## Control of the Debye temperature of Si3Sn (Fmm2) by share of Si replaced by Ge

The question was at which share of Si replaced by Ge the Debye temperature of Si3Sn (Fmm2) comes to 299 K, within 6 K. We answered it with PET-OMAD-S calculations in UPET. Runs can be performed at 0, 33.3, 66.7 and 100 %, and at no other setting.

The initial run at 66.7 % resulted in 258 K.

The value was too low, but one run cannot show the direction. We therefore ran a second calculation at 33.3 % and obtained 297 K.

This lies within the tolerance of the target value. No further runs are needed.